Goal: a maximum zone-centre phonon frequency without LO shift of 321.10 cm⁻¹ for ZrS2 (single layer), within 0.40 cm⁻¹, by choosing the biaxial strain in its plane. Method: SevenNet-0+D3(BJ), run in SevenNet 0.13.0. Only the settings -2, -1, 0, +1 and +2 % are open to us.

The first run, at 0 %, gives 319.86 cm⁻¹. The value lies below the target. One point does not fix the direction. So we try +2 % next, which gives 315.21 cm⁻¹.

Fitting a straight line to the last two runs gives about -0.5 %. So the next run is at -1 %. It gives 321.90 cm⁻¹. Consider the neighbours -1 % and 0 %. One result lies below 321.10 cm⁻¹, the other above. Both lie outside the tolerance. The closer of the two is -1 %, at 321.90 cm⁻¹. Drawing a straight line between them gives about -0.6 % for the target.

Below, each run appears once, in the order in which it was made.

```
strain (%)  max. phonon at Γ, no LO shift (cm⁻¹)
0                                         319.86
2                                         315.21
-1                                        321.90
```